The target is an ionisation energy of 4.74 eV, within 0.10 eV, among 13 single layers. Each candidate is calculated separately with SCAN in VASP 6.6.1. Known values of band gap from earlier calculations:

<table>
<tr><th>candidate</th><th>band gap (eV)</th></tr>
<tr><td>Bi2Se3</td><td>1.10</td></tr>
<tr><td>PtTe2</td><td>0.79</td></tr>
<tr><td>SnO</td><td>2.46</td></tr>
<tr><td>GeO</td><td>3.01</td></tr>
<tr><td>SnCl2</td><td>2.66</td></tr>
<tr><td>AlN</td><td>3.43</td></tr>
<tr><td>BiSbTe2S</td><td>0.92</td></tr>
<tr><td>MoTe2</td><td>1.25</td></tr>
<tr><td>W3Se4S2</td><td>1.76</td></tr>
<tr><td>PtSe2</td><td>1.69</td></tr>
<tr><td>ZnCl2</td><td>5.33</td></tr>
<tr><td>PbCl2</td><td>3.38</td></tr>
<tr><td>GeBi2Te4</td><td>1.08</td></tr>
</table>

Earlier results for single layers show that those with a larger band gap mostly have a higher ionisation energy. This guides the choice.

1. Calculated first, MoTe2 gives 4.99 eV.
2. This is more than the target, which points toward a smaller band gap. BiSbTe2S, with 0.92 eV, gives 5.30 eV.
3. Moving to BiSbTe2S took the result away from the target, so the band gap is only a rough guide. The search goes on. Since the result is too high, the next candidate should have a smaller band gap. We take PtTe2 (0.79 eV) and get 4.77 eV.

That meets the target of 4.74 eV, and the search stops after three runs.